A target maximum zone-centre phonon frequency without LO shift among crystals that contain tungsten

The task is to find which of 11 crystals that contain tungsten has a maximum zone-centre phonon frequency without LO shift of 784 cm⁻¹, within 20 cm⁻¹. The maximum zone-centre phonon frequency without LO shift is calculated for one candidate at a time with PBEsol in GPAW.

For each candidate, the mean nearest-neighbour distance is already known from earlier calculations:

| candidate | mean nearest-neighbour distance (Å) |
|---|---|
| TiAlWMo (P4mm) | 2.7019 |
| TiTaW2Mo4 (P4/mmm) | 2.7241 |
| NbW3 (Cmmm) | 2.7256 |
| AlCo2W (P4/mmm) | 2.4804 |
| NiW3 (Fm-3m) | 2.6636 |
| ZrCu2WO6 (R-3) | 1.9595 |
| WSiC2 (R3m) | 1.9279 |
| VWSi2Ge2 (P4/mmm) | 2.5645 |
| Ir3W (Cu3Au type) | 2.7258 |
| NbW2MoSi8 (Cmmm) | 2.6138 |
| TiAl2W (P4/mmm) | 2.7340 |

Among crystals that contain tungsten, a larger mean nearest-neighbour distance mostly goes with a lower maximum zone-centre phonon frequency without LO shift, according to earlier results. This guides the choice of candidates.

The first run, for TiTaW2Mo4, yields a maximum zone-centre phonon frequency without LO shift of 297 cm⁻¹. The result is too low, so the next candidate has a smaller mean nearest-neighbour distance: ZrCu2WO6, with 1.9595 Å. It gives 790 cm⁻¹. This crystal is the one that was looked for, and the search ends after two runs.